# Finding the share of Cu replaced by Co that gives Cu (fcc) a chosen transverse speed of sound

We want the share of Cu replaced by Co at which Cu (fcc) has a transverse speed of sound of 2.82 km/s, give or take 0.06 km/s, and find it with MACE-MPA-0 in MACE 0.3.16. We can run calculations at 0, 25, 50, 75 and 100 % and at no other settings.

We start at 75 %, which gives 3.15 km/s. Too high, then, and with one run there is no telling which direction helps. A run at 100 % follows and yields 3.43 km/s. The linear estimate based on the last two results is about 46 %, so the next run is at 50 %, the nearest available setting. It gives 2.80 km/s. The result lies within the tolerance, which ends the search after three runs.